We searched for the pressure at which HfZnP2 (R3m) had a mean nearest-neighbour distance of 2.382 Å, allowing a deviation of 0.002 Å. All runs used PBEsol in GPAW 26.7.0. We could only run calculations at 0, 1, 2 and 4 GPa, so we limited the search to these settings.

We began with a run at 0 GPa, which gave 2.405 Å.

At this point the value was too high. We knew that pressure usually brings the atoms closer together, so we chose 1 GPa as the next setting, on the side that this pointed to. It gave 2.393 Å.

We drew a straight line through the last two results. It crossed the target at about 1.9 GPa, so we ran the nearest available setting, 2 GPa, and got 2.382 Å.

Since this was close enough to the target of 2.382 Å, no further runs were needed.